The search concerns 10 crystals of two elements, of which one with a band gap of 5.4 eV (within 0.1 eV) is wanted. Each band gap is calculated separately with WC in FLEUR MaX-R8.1. Structures relaxed previously with PBE+D3(BJ) were used for these calculations.

The mean atomic mass of each candidate is already known and is listed below.

| candidate | structure | mean atomic mass (u) |
|---|---|---|
| Sb2Te3 | R-3m | 125.26 |
| MoS2 | P6_3/mmc | 53.36 |
| TaS2 | R3m | 81.69 |
| MgI2 | CdI2 type | 92.70 |
| MgCl2 | CdI2 type | 31.74 |
| InSe | zinc blende | 96.90 |
| MoSe2 | P6_3/mmc | 84.63 |
| CdS | WC type | 72.23 |
| SnS2 | P6_3mc | 60.94 |
| CdCl2 | P6_3mc | 61.10 |

Earlier results for crystals of two elements show that a higher mean atomic mass mostly goes with a smaller band gap. This is used to guide the choice.

For SnS2, taken first, the band gap is found to be 1.0 eV. As the value is too low, MgCl2 is calculated next, its mean atomic mass being lower at 31.74 u. The result is 5.4 eV. The crystal sought is thus found after two runs.